The pressure at which the lattice parameter a of Hf4Mo2BN (P-3m1) comes to 3.15 Å, within 0.01 Å, is sought. Calculations were performed with PET-OMAD-S in UPET 0.3.1. No settings other than 0, 4, 8 and 16 GPa were considered in the calculations.

A first run is made at 0 GPa. It gives 3.17 Å. The next run used 8 GPa, which gave 3.13 Å. This setting was chosen on the side indicated by physics, since pressure usually shortens the lattice parameters and the preceding value was too high.

The target is estimated at about 4.0 GPa by a straight line through the two latest runs. The nearest setting that can be used is 4 GPa, and it gives 3.15 Å. The target 3.15 Å is thereby reached within the tolerance, and no further runs were made.